The aim is to find the biaxial strain in the (001) plane at which the strain normal to the plane of Ca3In (Fm-3m) reaches −1.1 %, to within 0.2 %. The strain normal to the plane is calculated with r2SCAN in VASP. Calculations are available only at the following settings: -2, -1, +1 and +2 %.

Starting at −2 %, the result is 2.7 %. The next run uses −1 % and gives 1.3 %. This choice follows from the value so far being too high, since a crystal that is stretched in a plane usually gets thinner across it. A linear estimate based on the last two runs gives about +0.7 %. Taking the nearest available setting, +1 %, the result is −1.2 %. That is close enough to −1.1 %, and no further runs are made. In total three runs were needed.